Biaxial strain in the (10-10) plane needed for a given volume per atom in ZnCdTeSe (P3m1)

At what biaxial strain in the (10-10) plane does the volume per atom of ZnCdTeSe (P3m1) come to 29.35 Å³, within a tolerance of 0.10 Å³? Calculations with PBE in VASP are used to find out. Calculations for this entry are available only at -1.5, 0, +1.5 and +3 %.

The opening run is made at +1.5 % and comes out at 30.17 Å³. The value so far is too high, and since stretching a crystal usually gives it more volume, the next setting to try is −1.5 %, which gives 29.18 Å³.

Since the target falls between the values found at −1.5 % and at +1.5 %, 0 % is tried next. It gives 29.67 Å³. Although −1.5 % and 0 % are adjacent settings whose results enclose the target of 29.35 Å³, neither falls within the tolerance, so the search finds no match. Of the two, −1.5 % comes closest at 29.18 Å³. A linear interpolation between them suggests the target would be reached near −1.0 %.